### Biaxial strain in the (001) plane as a means of setting the effective electron mass of TaNbAl2N4O2 (P1)

At which biaxial strain in the (001) plane does the effective electron mass of TaNbAl2N4O2 (P1) come to 3.08 mₑ, to within 0.05 mₑ? Calculations with PBE in VASP are used to answer this. Calculations are available only at the following settings: -1, 0, +1 and +2 %.

The first run, at 0 %, gives 2.97 mₑ.

As the result falls short of the target and the direction of change is not yet known, a further run follows at -1 %, giving 3.24 mₑ.

Although the target of 3.08 mₑ lies between the results for -1 % and 0 %, two adjacent settings, neither result is within the tolerance, and no further setting remains. Of the two, 0 % is closer, with 2.97 mₑ. A linear estimate places the target at about -0.4 %.